Selecting the strain along [001] under uniaxial stress for a given minimum direct gap in BrF3 (Cmc2_1)

Calculations with rev-vdW-DF2 in VASP are used to find the strain along [001] under uniaxial stress at which the minimum direct gap of BrF3 (Cmc2_1) matches 2.276 eV, with a tolerance of 0.004 eV. Runs were possible at 0, +1, +2 and +3 % only, and the discussion below is confined to these settings.

Beginning at 0 %, the first run returns 2.205 eV.

The value obtained at the extreme setting used first is too low. This leaves only the settings on one side to be examined, beginning with +1 %, for which the calculation gives 2.239 eV.

Linear estimation from the two latest runs suggests a setting of about +2.1 %. The nearest available choice, +2 %, is calculated next and yields 2.275 eV.

With this result, the target of 2.276 eV is met within the tolerance, and the search concludes after three runs.

The runs described above are collected in the table below, in the order in which they were carried out.

| strain (%) | minimum direct gap (eV) |
|---|---|
| 0 | 2.205 |
| 1 | 2.239 |
| 2 | 2.275 |